# Searching crystals that contain germanium for a target density

We calculate the density of 13 crystals that contain germanium with PBE in VASP, one candidate at a time, until one comes within 0.40 g/cm³ of 12.98 g/cm³. We already have the mean atomic mass of all candidates. Here it is:

| candidate | structure | mean atomic mass (u) |
|---|---|---|
| Ge3SbSe | P-6m2 | 83.7 |
| Ge3Se | I4/mmm | 74.2 |
| KGe5 | I-4m2 | 67.0 |
| GeSb3O2 | P-4m2 | 78.3 |
| Si4Ge | I4/m | 37.0 |
| TaW2Ge3 | P4/mmm | 127.8 |
| Ge3SnTe4 | I4/mmm | 105.9 |
| WGe | WC type | 128.2 |
| NiGe | Pmma | 65.7 |
| Pt2Ge | P-62m | 154.3 |
| GeP3 | P4/mmm | 41.4 |
| GeSb2Te4 | I-4m2 | 118.1 |
| SiGe5 | P-3m1 | 65.2 |

Earlier results for crystals that contain germanium show that those with a higher mean atomic mass mostly have a higher density. This guides which candidate to try next.

First up is Ge3SnTe4. The calculation gives a density of 6.14 g/cm³. We need to go up, so we try Pt2Ge, whose mean atomic mass of 154.3 u is higher. The calculation gives 16.15 g/cm³. From the last two results, a linear estimate gives a mean atomic mass of about 139.0 u. WGe, at 128.2 u, is the closest remaining candidate, and the calculation gives 13.23 g/cm³. This crystal meets the target within the tolerance. The search took three runs in total.